The task is to find, among 11 crystals that contain magnesium, a crystal whose elastic constant C12 is 71.2 GPa within 2.0 GPa. Calculations with PET-OMat-S in UPET 0.3.1 treat one candidate after another. The candidates and their volumes per atom, as found in earlier calculations, are these:

```
candidate,volume per atom (Å³)
MgCd2Ag (Heusler),20.053
Cs2Mg2BiSb (P4mm),38.749
NaMgCuTe2 (P-4m2),28.258
MgZn2Cd3S6 (P3m1),23.609
Mg6CdTe4Se3 (R3m),31.417
Mg2HgTe3 (I-4m2),35.275
Mg2WGeO6 (R3),11.612
Mg2Zn5CdSe8 (R3m),25.200
MgCd5Se4S2 (P3m1),28.130
Mg5CdTe5Se (P31m),33.503
MgCd2HgS4 (P3m1),25.568
```

Among crystals that contain magnesium, a larger volume per atom has mostly gone with a lower elastic constant C12 in earlier results, and the search uses this.

First comes Mg2WGeO6, whose elastic constant C12 is 133.8 GPa.

This is too high, so a crystal with a larger volume per atom is next: Mg2Zn5CdSe8, with 25.200 Å³. It gives 37.4 GPa.

Based on a straight line through the last two values, the target lies at a volume per atom of approximately 20.436 Å³. The closest candidate not yet calculated is MgCd2Ag, at 20.053 Å³, and its result is 61.7 GPa.

No crystal meeting the condition was found in three runs. Taken together with the guiding rule, the results narrow the wanted volume per atom to the interval between 11.612 Å³ and 20.053 Å³. The untried candidates all lie outside it, so the search ends. The closest value obtained was 61.7 GPa, for MgCd2Ag.